### Finding the biaxial strain in the (001) plane that gives Mn5CdSe (P4/mmm) the wanted mean nearest-neighbour distance

Using PBEsol in VASP, we look for the biaxial strain in the (001) plane at which Mn5CdSe (P4/mmm) has a mean nearest-neighbour distance of 2.497 Å, give or take 0.001 Å. The settings we can compute are limited to -1.6, -0.8, 0, +0.8 and +1.6 %.

To begin with, we calculate at 0 % and get 2.508 Å.

So far the result is too high. We know that stretching a crystal usually moves its atoms apart, and that points the search toward −1.6 %. The run with −1.6 % gave 2.497 Å. That falls within the tolerance, which finishes the search after two runs.